For K2LiOs2O6 (R-3), the strain along [0001] under uniaxial stress giving a volume per atom of 14.14 Å³ within 0.01 Å³ is located by calculations with PBE in VASP. Runs can be performed at -2.4, -1.6, -0.8 and 0 %, and at no other setting.

A first calculation at -2.4 % gives 14.06 Å³.

It is known that stretching a crystal usually gives it more volume. As the value was too low, the search moved to -0.8 %, and the result was 14.23 Å³.

The linear estimate from the last two runs is about -1.65 %. The run is made at -1.6 %, the nearest available setting, and gives 14.14 Å³.

This meets the target within the tolerance. In total, three runs were needed.

The table below lists all runs described above, in the order in which they were made.

```
strain (%)  volume per atom (Å³)
-2.4                       14.06
-0.8                       14.23
-1.6                       14.14
```